# Target density of GaSb (zinc blende) and the corresponding share of Ga replaced by Al

The question is at which share of Ga replaced by Al the density of GaSb (zinc blende) comes to 5.414 g/cm³, within 0.070 g/cm³. It was answered by calculations with LDA using CP2K 2026.2. Calculations can be performed only at the following settings: 0, 25, 50, 75 and 100 %.

Initially, a value of 4.352 g/cm³ was obtained at 100 %. With the first run placed at the end of the range and its value found to be too low, the settings on one side were excluded. The calculation at 50 % followed and gave 5.029 g/cm³.

According to a straight line through the two latest results, the target lies at about 22 %. At 25 %, the nearest possible setting, 5.376 g/cm³ was obtained. The target of 5.414 g/cm³ was thus met within the tolerance, and no further runs were made.